## The volume per atom across crystals that contain aluminium: a search for one value

We search 13 crystals that contain aluminium for a volume per atom of 13.447 Å³, within 0.600 Å³, calculating one candidate at a time with LDA in GPAW. For each candidate, the table gives the known mean atomic mass.

```
candidate	mean atomic mass (u)
TiAlAu (half-Heusler)	91
Al5GaAsPN4 (P3)	31
Al2InSb3 (P3m1)	89
AlInSbN (R3m)	69
Al2CoOs (P4/mmm)	76
Al4CoPt (P4/mmm)	60
Al5W (P6_322)	53
Ga3AlAs4 (P-4m2)	67
TiAl2Ag (P-6m2)	52
RbAlO2 (Fd-3m)	36
LiAl2Pt (Heusler)	64
AlIn2Sb2As (I-4m2)	96
AlAg (NiAs type)	67
```

Among crystals that contain aluminium, a higher mean atomic mass mostly goes with a larger volume per atom, according to earlier results. This guides our next pick.

First we calculate AlInSbN, which gives a volume per atom of 20.619 Å³. Since the value lies above the target, we move to a lower mean atomic mass and take TiAl2Ag, at 52 u. It yields 15.618 Å³. We need a lower value, so we choose RbAlO2, with a lower mean atomic mass of 36 u. Its result is 15.891 Å³. Contrary to the rule of thumb, RbAlO2 takes us further from the target. Clearly, the mean atomic mass is not all that counts. Since the value lies above the target, we move to a lower mean atomic mass and take Al5GaAsPN4, at 31 u. It yields 13.474 Å³. This crystal meets the requirement, and we end the search.